**Progress on finding the biaxial strain in the (001) plane that gives KMgF3 (cubic perovskite) the wanted density**

Our aim was to locate the biaxial strain in the (001) plane at which KMgF3 (cubic perovskite) has a density of 3.11 g/cm³, allowing a deviation of 0.01 g/cm³, and we did this through a series of PET-OMAD-S calculations in UPET. Our runs are restricted to 0, +0.8, +1.6 and +2.4 %, which means any answer must come from among these points.

A first run at +1.6 % yielded 3.07 g/cm³. The value obtained so far was too low, and since stretching a crystal usually lowers its density, the search moved to 0 %, which gave 3.14 g/cm³. Following a straight line through the previous two results, we expected to meet the target at about +0.69 %. The closest available setting, +0.8 %, gave 3.11 g/cm³. The result matches the target of 3.11 g/cm³ within the tolerance, and with three runs made the search was finished.